An ionisation energy of 5.77 eV, within 0.01 eV, was sought for BP (zinc blende) by varying the thickness of a film with (110) faces. All runs were performed with PBE in ABINIT 10.8.3. Only the values 6.4, 8, 9.6 and 11.3 Å can be sampled in the calculations.

A first run was made at 11.3 Å and gave 5.55 eV. Since the first run, at the outermost setting, gave too low a value, only one direction was left open. Accordingly, 9.6 Å was examined next, and 5.58 eV was obtained. The direction proved correct but the step too small, and a further run at 8 Å gave 5.68 eV. The last step went in the right direction but not far enough, so the next run was made further on, at 6.4 Å. It gave 5.77 eV. This result is within the tolerance, so the search was concluded.